Calculations with SCAN in GPAW are carried out on 14 crystals that contain gallium, one at a time, to find one with a density of 6.82 g/cm³, within 0.20 g/cm³. For all candidates, the mean atomic mass is available in advance. The values are as follows.

\begin{tabular}{lrr}
\hline
candidate & structure & mean atomic mass (u) \\
\hline
GaAuTe2 & R-3m & 130 \\
Ga2AsP & P-4m2 & 61 \\
ScGa2Mo & Pmm2 & 70 \\
GaBN2 & P3m1 & 27 \\
GaSb & P4/mmm & 96 \\
BaGa2H2 & P-3m1 & 56 \\
Ga2AsP & R3m & 61 \\
LiGa2Ru & Heusler & 62 \\
Li2GaRh & F-43m & 47 \\
YGa3 & Cu3Au type & 75 \\
GaInN2 & P3m1 & 53 \\
Ga4AsN3 & P3m1 & 49 \\
GaAs & P4/mmm & 72 \\
GaCo & CsCl type & 64 \\
\hline
\end{tabular}

The selection of candidates is guided by earlier results for crystals that contain gallium, in which a higher mean atomic mass mostly goes with a higher density. Starting with GaInN2, the result obtained is 6.53 g/cm³. The value lies below the target. The search therefore moves to BaGa2H2, whose mean atomic mass of 56 u is higher, and obtains 5.26 g/cm³. Contrary to expectation, the result for BaGa2H2 is further from the target. The mean atomic mass alone does not account for the behaviour, and the search continues. As the result is too low, a candidate with a higher mean atomic mass is taken next. For YGa3 (75 u), the calculation gives 6.54 g/cm³. Being below the target, this result points to a crystal with a higher mean atomic mass. GaSb, whose mean atomic mass is 96 u, gives 6.86 g/cm³. With 6.86 g/cm³, GaSb satisfies the target, and no further candidates need to be calculated.